## Search among crystals that contain oxygen for a given band gap

The search covers 12 crystals that contain oxygen and looks for a band gap of 2.0 eV within 0.2 eV. Each candidate is calculated in turn with mBJ in VASP. Crystal structures come from a prior relaxation with PBEsol. The mean atomic mass is available for all candidates beforehand:

```
candidate           mean atomic mass (u)
GaIn3O6 (R3)                          51
Mg2AlGa3O8 (R-3m)                     29
Mg4OF6 (P4_2/nmc)                     21
Li2CO3 (C2/c)                         12
CuCrO2 (C2/m)                         37
SiSn3O8 (Cmmm)                        43
Mg3ZnHg2O6 (C2)                       53
SiGeSn2O8 (P3)                        39
Ce2HfO6 (P-3m1)                       62
Si3GeO8 (R-3)                         24
Lu8Te3SO8 (P4/mmm)                    97
ZrHfSi2O8 (I-4m2)                     38
```

In earlier results on crystals that contain oxygen, mean atomic masses and band gaps mostly move in opposite directions, a higher mean atomic mass going with a smaller band gap. The search relies on this.

Starting with Mg2AlGa3O8, the result is 5.7 eV. To lower the result, Ce2HfO6 is tried, with a higher mean atomic mass of 62 u. It gives 1.9 eV. The crystal therefore meets the target 2.0 eV, which completes the search.